Out of 12 crystals that contain platinum, one is sought whose Debye temperature equals 470 K within 6 K. The Debye temperature is computed candidate by candidate with MACE-MPA-0 in MACE. The table below lists the volume per atom for each candidate. These values come from earlier calculations.

| candidate | volume per atom (Å³) |
|---|---|
| Sr3Pt2O7 (C2/m) | 14.0 |
| ZrPtGe2 (Pmma) | 17.7 |
| Co2PdPt (Pmmm) | 13.5 |
| Co3NiPtRu5 (P4mm) | 12.9 |
| Al3GaPt2 (Pn-3m) | 17.5 |
| Sc2PtIr (P4/mmm) | 17.3 |
| TiNbAl2Co2Pt2 (Pmmm) | 14.2 |
| MnFe3NiPt3 (P2/m) | 13.7 |
| Pt3Re (I4/mmm) | 15.2 |
| PtW3 (Cu3Au type) | 15.7 |
| NiPtSi (I-4m2) | 14.1 |
| Rb2PtH6 (Fm-3m) | 17.0 |

For crystals that contain platinum, the Debye temperature has mostly decreased as the volume per atom increased in earlier results. The choice of the next candidate follows this pattern.

The calculation begins with Rb2PtH6 and yields 175 K.

The result is below the target. Moving to a smaller volume per atom leads to Co3NiPtRu5, whose volume per atom is 12.9 Å³. The calculation gives 467 K.

It meets the target of 470 K within the tolerance. The search ends after two runs.